**Searching crystals that contain aluminium for a target minimum direct gap**

The runs below search 15 crystals that contain aluminium for one with a minimum direct gap of 1.630 eV, within 0.200 eV. Candidates are taken in turn, and each is calculated with r2SCAN+rVV10 in VASP 6.6.1. The calculations start from crystal structures that had previously been relaxed with r2SCAN.

The table below gives the mean atomic mass of each candidate, which was already known before the search began.

| candidate | mean atomic mass (u) |
|---|---|
| Mg3Sc2Al3InO12 (Cm) | 26.2 |
| ZnAlGaS4 (I-4) | 41.5 |
| AlGa3P3N (Pmm2) | 42.9 |
| Al4SeC2S (I-4) | 30.4 |
| GaAlAs2 (R3m) | 61.6 |
| ZnAlGaO4 (Imma) | 32.3 |
| KAlTeS (Pmm2) | 56.4 |
| LaYAl2O6 (Imm2) | 37.8 |
| BaZrAl2O6 (P4/mmm) | 37.9 |
| AlBN2 (P3m1) | 16.5 |
| Al2Ga3Sb5 (Imm2) | 87.2 |
| ScAlGa2N4 (Cmmm) | 33.4 |
| AlGa4In3As8 (Pm) | 78.1 |
| Sc3AlGa3N7 (Cm) | 33.5 |
| AlGaSbP (P3m1) | 62.4 |

Earlier results for crystals that contain aluminium show that those with a higher mean atomic mass mostly have a smaller minimum direct gap, and this guided the choice of candidates.

The search starts with Al2Ga3Sb5, whose minimum direct gap comes out at 0.928 eV. The value falls short, so AlGaSbP is calculated next, as its mean atomic mass of 62.4 u is lower. This gives 0.651 eV. With AlGaSbP, the result moved the wrong way despite the rule of thumb, so other factors besides the mean atomic mass play a part. The search is continued. To bring the value up, the search turns to KAlTeS, which has a lower mean atomic mass of 56.4 u. Its result is 0.660 eV. Since the value lies below the target, the search moves to a lower mean atomic mass and takes AlGa3P3N (42.9 u), which yields 0.967 eV. The result is too low. A crystal with a lower mean atomic mass is chosen next, namely Sc3AlGa3N7, with 33.5 u, and the calculation gives 1.727 eV. The calculation for Sc3AlGa3N7 gives 1.727 eV, which meets the target, so the search ends here after five runs.